Calculations with MACE-MPA-0 in MACE are used to find the pressure at which the lattice parameter a of Pd3Se2 (R32) comes to 6.305 Å, allowing a deviation of 0.010 Å. Only the settings 0, 2.5, 5, 7.5 and 10 GPa are accessible to calculation.

Starting at 0 GPa, one obtains 6.516 Å. At this stage the result is too high. It is known that pressure usually shortens the lattice parameters, and the search therefore moves to 5 GPa, where the value is 6.378 Å. Drawing a straight line through the two most recent results, one expects the target at roughly 7.6 GPa. At 7.5 GPa, the nearest setting to this, the value is 6.342 Å. A straight line through the last two runs reaches the target at about 10.1 GPa. The nearest available setting is 10 GPa, which gives 6.308 Å. The result is thus close enough to the target, and the search is complete after four runs.